Calculations with LDA in SIESTA are used to search 12 crystals of space group Cmmm for one with a density of 4.411 g/cm³, within 0.400 g/cm³. Only one candidate is calculated at a time. Values of mean atomic mass, already available for all candidates, are listed here.

| candidate | mean atomic mass (u) |
|---|---|
| Te | 127.6 |
| CaZn4Cu | 60.9 |
| VGaS4 | 41.5 |
| ZrTiSi2 | 48.8 |
| CaZn3Cu2 | 60.6 |
| CuAsH4 | 23.8 |
| Hf4CN | 123.3 |
| Hf3TiC4 | 78.9 |
| AuRh3 | 126.4 |
| NbMoSi4 | 50.2 |
| HfTi3O8 | 37.5 |
| TaPO4 | 46.0 |

For crystals of space group Cmmm, earlier results indicate that the density is mostly higher where the mean atomic mass is higher. This trend is used in choosing the next candidate. The first candidate chosen is AuRh3. Its density is calculated as 14.830 g/cm³. Since the result exceeds the target, the next candidate should have a lower mean atomic mass. CuAsH4 is chosen (23.8 u), and 4.641 g/cm³ is obtained. The search is concluded here, as this crystal gives the required value.